The search covers 12 crystals that contain indium. Goal: a minimum direct gap of 0.834 eV, within 0.060 eV. Each candidate is run separately with PBE in FLEUR. The crystal structures were relaxed beforehand with PBEsol. Already at hand is the mean atomic mass of every candidate:

```
candidate    structure  mean atomic mass (u)
AlIn3As4         P-43m                 83.89
YSc4In3N8           Pm                 45.33
Al5InAg6O12      P-31m                 45.37
Al2InSb3         I-4m2                 89.01
YScInN3           Imm2                 48.45
Sc2GaIn3N6          Cm                 49.01
K6InAuS4           R-3                 56.22
Al2Ga2InAs5      I-4m2                 68.28
AlInO3            R-3c                 37.96
AlIn2N3           C2/c                 49.77
Li2YInO4         I-4m2                 35.20
In2CdS4         spinel                 67.18
```

Earlier results for crystals that contain indium show that a higher mean atomic mass mostly goes with a smaller minimum direct gap. This guides the choice. Starting with YSc4In3N8 gives 1.205 eV. To bring the value down, the next candidate has a higher mean atomic mass: K6InAuS4 (56.22 u). It returns 0.886 eV. The search ends here, after two runs. This crystal is the one sought.